Search over strain along [001] under uniaxial stress for a target minimum direct gap of GaSb (zinc blende)

Which strain along [001] under uniaxial stress gives GaSb (zinc blende) a minimum direct gap of 0.644 eV, to within 0.010 eV? This is determined by calculations with HSEsol in VASP 6.6.1. The crystal structures had been relaxed beforehand with PBEsol. No settings other than 0, +1, +2 and +3 % can be run.

At +2 %, the result is 0.708 eV.

The value is too high, and a single point gives no direction. A second run at +1 % gives 0.769 eV.

The last two results, joined by a straight line, reach the target at about +3.0 %. At +3 %, the nearest available setting, the result is 0.642 eV.

That meets the target of 0.644 eV. Search complete.